ZnCd4Te5 (Cm): finding the right biaxial strain in the (001) plane for a target density

Looking for the biaxial strain in the (001) plane that puts the density of ZnCd4Te5 (Cm) at 5.871 g/cm³ to within 0.005 g/cm³, using Stillinger-Weber calculations in LAMMPS 22 Jul 2025. The available settings are limited to -1.5, -1, -0.5 and 0 %, and the answer must be sought among these.

The first run, at 0 %, gives 5.841 g/cm³. The value so far is too low. Since stretching a crystal usually lowers its density, the next run uses -0.5 %, which gives 5.873 g/cm³. That matches 5.871 g/cm³ within the tolerance. Search finished.